**A target minimum direct gap and where to find it among crystals that contain ruthenium**

The goal is a minimum direct gap of 0.28 eV, within 0.03 eV, found among 14 crystals that contain ruthenium. The minimum direct gap of each candidate is calculated in turn with PBE in GPAW. The crystal structures were relaxed beforehand with PBEsol.

For guidance, here is the known mean atomic mass of each candidate.

```
candidate,mean atomic mass (u)
Ru4Si3Ge (R3),70.1
RuS2 (Pa-3),55.1
Ru2SiGe (P2_1),75.7
RuS2 (Pnnm),55.1
RuSi (P2_13),64.6
RuAs2 (Pnnm),83.6
ZrRuN2 (R-3m),55.1
Ru3OsP8 (C2/m),61.8
RuP2 (Pnnm),54.3
FeRuS4 (P2/m),47.5
Ru2Pb3 (P-4c2),164.7
Ru2Ge3 (P-4c2),84.0
RuO2 (fluorite),44.4
Ru2Si3 (P-4c2),57.3
```

We can use a trend seen before in crystals that contain ruthenium: a higher mean atomic mass mostly comes with a smaller minimum direct gap. It points to the next candidate.

The search opens with RuSi, whose minimum direct gap is 0.32 eV. Since the result is too high, we turn to Ru4Si3Ge, which has a higher mean atomic mass (70.1 u). It gives 0.28 eV. That matches 0.28 eV within the tolerance, so this is our crystal.